## Search over biaxial strain in the (100) plane for the band gap of Mg3Zn5S8 (Pm)

Question: at which biaxial strain in the (100) plane does the band gap of Mg3Zn5S8 (Pm) reach 2.32 eV, within 0.01 eV? The answer is obtained from LDA calculations in SIESTA 5.4.2. All structures had been relaxed with r2SCAN before these calculations. Calculations are available only at -2, -1, 0, +1 and +2 %.

Run 1: 0 %, result 2.42 eV. Too high, and with a single point the direction is undetermined. A second run at −2 % yields 2.44 eV.

The change went against the target, so the next setting, +1 %, lies on the other side. It gives 2.32 eV. This meets the target within the tolerance. No further runs were made.